The question for this part of the work was which of 12 crystals that contain silver reaches an elastic constant C11 of 201 GPa, within 4 GPa. We answered it with PET-OMAD-S calculations in UPET, one candidate after another. The volume per atom of each candidate is known from earlier calculations and is listed in the table below.

```
candidate,volume per atom (Å³)
AgAuSn (I4/mmm),19.7
MgAg3 (Cu3Au type),16.9
ScAgO2 (P6_3/mmc),13.5
GaAgSnS4 (I-4),23.3
Al3Ag (P4/mmm),16.1
Lu4Ag2AuIr (R-3m),20.5
AgBiS2 (R-3m),21.2
K2InAgBr6 (Fm-3m),31.7
LaAgPb5 (P4/mmm),29.0
AgTe3 (Im-3m),27.4
Rb2AgBiBr6 (P4/mmm),35.9
AgSe3 (Im-3m),20.4
```

Since earlier work on crystals that contain silver found that a larger volume per atom usually accompanies a lower elastic constant C11, the candidates were chosen with this in mind.

For Lu4Ag2AuIr, the first candidate, the elastic constant C11 turned out to be 152 GPa.

With the value below the target, we moved to ScAgO2, whose volume per atom of 13.5 Å³ is smaller, and found 202 GPa.

That matches the target of 201 GPa, and the search was complete.